Tuning the band gap of BN (wurtzite) through the biaxial strain in the (10-10) plane

The target for BN (wurtzite) is a band gap of 6.473 eV, within 0.008 eV. The setting to find is the biaxial strain in the (10-10) plane, and HSE06@PBE calculations in GPAW are used for it. All structures had been relaxed with PBEsol before these calculations. Only a fixed set of settings can be run here: -3, -2, -1 and 0 %.

The first run, at 0 %, gives 6.582 eV. Too high on the first run, at the edge of the range. Only one direction is left to search. With −2 %, the result is 6.470 eV. That is within the tolerance, so the search stops here.